The question is which of 13 crystals of space group Cm has a minimum direct gap of 4.55 eV within 0.20 eV. To answer it, we calculate the minimum direct gap with LDA in Quantum ESPRESSO, taking the candidates one by one. The crystal structures used here had been relaxed beforehand with PBEsol.

The table below lists the mean atomic mass of every candidate, which is known in advance.

\begin{tabular}{lr}
\hline
candidate & mean atomic mass (u) \\
\hline
ZrHf3O8 & 62.89 \\
AlIn5N6 & 57.09 \\
NaLiAs2Se4 & 61.96 \\
KPH2SO3 & 19.02 \\
LiInMoO4 & 40.24 \\
Al3InN4 & 31.47 \\
Cd4HgTe5 & 128.82 \\
YSc2AlN4 & 32.73 \\
Y3Sc2InN6 & 46.29 \\
GaInO3 & 46.51 \\
Cd4HgS5 & 81.05 \\
ZrSnPb2O6 & 72.03 \\
AlGaO3 & 28.94 \\
\hline
\end{tabular}

For crystals of space group Cm, earlier results suggest that the mean atomic mass and the minimum direct gap tend to move in opposite directions: a higher mean atomic mass mostly comes with a smaller minimum direct gap. This helps us choose among the candidates.

We start with AlIn5N6, whose minimum direct gap comes out as 0.15 eV. Since the value is too low, the search turns to a lower mean atomic mass, choosing KPH2SO3 (19.02 u). It gives 4.48 eV. Since this is within the tolerance of the target, this crystal is the one we were looking for.